## Searching crystals of space group P3m1 that contain selenium for a chosen density

Out of 8 crystals of space group P3m1 that contain selenium, which one comes to a density of 7.192 g/cm³, within 0.090 g/cm³? We check the candidates one after another with PBE in GPAW.

Here is the known mean atomic mass for each candidate:

```
candidate    mean atomic mass (u)
MgCdSeS                     61.94
ZnCd3Se2S2                  78.08
HgSn2Te2Se                 128.70
ZrCdSeC                     73.65
Cd4Te2SeS                  101.98
InCuSe2                     84.08
CoPd3Te2Se2                 98.92
ZnCdSeS                     72.21
```

Earlier results for crystals of space group P3m1 that contain selenium offer a useful guide: those with a higher mean atomic mass mostly have a higher density as well. First up is ZnCdSeS, and its density is 4.866 g/cm³. That falls short of the target, which points to a higher mean atomic mass. The choice is Cd4Te2SeS, with a mean atomic mass of 101.98 u, and it comes out at 5.349 g/cm³. Since the value falls short, we look for a higher mean atomic mass and choose HgSn2Te2Se, with 128.70 u. Its result is 7.188 g/cm³. This crystal fits the target of 7.192 g/cm³, and the search ends here.